At which pressure does the volume per atom of RuO4 (C2/c) come to 14.3 Å³, within 0.1 Å³? We answer this with HSE06+D3 calculations in VASP. Runs are available at 0, 1, 2 and 3 GPa and at no other setting.

A first calculation at 0 GPa gives 16.4 Å³. The value so far is too high. Since pressure lowers the volume per atom, the search moves to 1 GPa, which gives 15.1 Å³.

A straight line through the last two runs reaches the target at about 1.6 GPa. The nearest available setting, 2 GPa, gives 14.3 Å³. The value is close enough to the target, so the search concludes after three runs.

We collect all runs in the following table, in the order in which they are made.

<table>
<tr><th>pressure (GPa)</th><th>volume per atom (Å³)</th></tr>
<tr><td>0</td><td>16.4</td></tr>
<tr><td>1</td><td>15.1</td></tr>
<tr><td>2</td><td>14.3</td></tr>
</table>